Y6AlPbC2 (P4/mmm) and its volume per atom: a scan of biaxial strain in the (001) plane

To find the biaxial strain in the (001) plane giving Y6AlPbC2 (P4/mmm) a volume per atom of 22.13 Å³ (tolerance 0.05 Å³), a series of LDA calculations was carried out in Quantum ESPRESSO. Results can only be obtained for -3, -2, -1 and 0 %.

Starting at -1 %, the result is 21.80 Å³.

At this stage the result is too low. It is known that stretching a crystal usually gives it more volume, so the search moved to 0 %, which gave 22.16 Å³.

The result is within the tolerance, and no further runs are needed.

By interpolation, a value of exactly 22.13 Å³ corresponds to about -0.08 %.